**A crystal with the target ionisation energy among films that contain mercury**

The aim of this search is an ionisation energy of 5.26 eV within 0.04 eV among 10 films that contain mercury. The ionisation energy of each candidate was calculated individually with r2SCAN in the unnamed code. The table below gives the mean nearest-neighbour distance of every candidate, taken from earlier calculations.

| candidate | crystal structure | film | mean nearest-neighbour distance (Å) |
|---|---|---|---|
| Zn2CdHg3Se3S3(10-10) | P31m | 18.5 Å | 2.43 |
| Ag2HgSiTe4(100) | I-42m | 12.6 Å | 2.61 |
| InHgPSe(11-20) | R3m | 10.5 Å | 2.53 |
| MgZnHgTe3(11-20) | P3m1 | 11.2 Å | 2.69 |
| Cd2Hg2Te3Se(11-20) | R3m | 6.9 Å | 2.73 |
| HgP4(010) | P2_1/c | 7.8 Å | 2.27 |
| HgTe(110) | zinc blende | 11.5 Å | 2.80 |
| CdHgTeS(11-20) | R3m | 4.4 Å | 2.55 |
| Zn3Hg2S5(11-20) | R3m | 7.8 Å | 2.34 |
| Zn3Hg2SeS4(11-20) | R3m | 4.0 Å | 2.32 |

Earlier results for films that contain mercury show that those with a larger mean nearest-neighbour distance mostly have a lower ionisation energy. I used this to guide the choice of the next candidate. The ionisation energy of Zn2CdHg3Se3S3(10-10), the first candidate, is 5.80 eV. Because this is too high, I picked Cd2Hg2Te3Se(11-20) next, with a larger mean nearest-neighbour distance (2.73 Å). The calculation yields 5.38 eV. To bring the result down, I turned to HgTe(110), which has a larger mean nearest-neighbour distance of 2.80 Å. Its result is 5.05 eV. The closest value I obtained was 5.38 eV, for Cd2Hg2Te3Se(11-20). Taken together with the rule used to guide the search, the results so far place the mean nearest-neighbour distance of the wanted crystal between 2.73 Å and 2.80 Å. Because none of the remaining untried candidates lies in that window, the search ends here without a match.